### Finding the strain along [001] under uniaxial stress that gives Ti4Ta3VC8 (C2/m) the mean nearest-neighbour distance we want

Suppose we want the mean nearest-neighbour distance of Ti4Ta3VC8 (C2/m) to be 2.1752 Å, give or take 0.0002 Å. What strain along [001] under uniaxial stress is needed? Calculations with PBE, using GPAW, will tell us. Only the following settings are available for the runs: -2.4, -1.2, 0, +1.2 and +2.4 %.

The first run, at 0 %, gives 2.1729 Å. So far the value is too low. Since stretching a crystal usually moves its atoms apart, the next setting to try is +1.2 %, which gives 2.1747 Å.

The direction was right and the step too small, so we try +2.4 % next. It gives 2.1752 Å. The result is close enough to the target value of 2.1752 Å, so no further runs are needed.